Which of 12 crystals of three elements has a Young's modulus of 98.9 GPa, within 5.0 GPa? The Young's modulus is calculated with PBE+D3 in SIESTA, one candidate at a time.

For each candidate the volume per atom is already known from earlier calculations:

| candidate | volume per atom (Å³) |
|---|---|
| B2PN (Cm) | 9.80 |
| MgGeN2 (R3m) | 12.38 |
| GaInSe2 (R3m) | 27.73 |
| Al5As3P2 (R3m) | 22.29 |
| CsRbF2 (P4/mmm) | 25.48 |
| LiInTe2 (I-42d) | 32.89 |
| CsKF2 (P4/mmm) | 24.17 |
| CdHgS2 (P-4m2) | 25.06 |
| Ga4As3P (P-43m) | 22.88 |
| ZnGeAs2 (I-42d) | 23.10 |
| AlIn2Sb3 (I-4m2) | 33.83 |
| CsNaF2 (P4/mmm) | 22.36 |

For crystals of three elements, earlier results show that volume per atom and Young's modulus mostly move in opposite directions: a larger volume per atom usually means a lower Young's modulus. The choice follows from this.

1. Our first choice is Al5As3P2, and its Young's modulus is 108.5 GPa.
2. This is too high, so the next candidate should have a larger volume per atom: ZnGeAs2, with 23.10 Å³. It gives 96.7 GPa.

Since this result lies within the tolerance, this crystal is the one sought.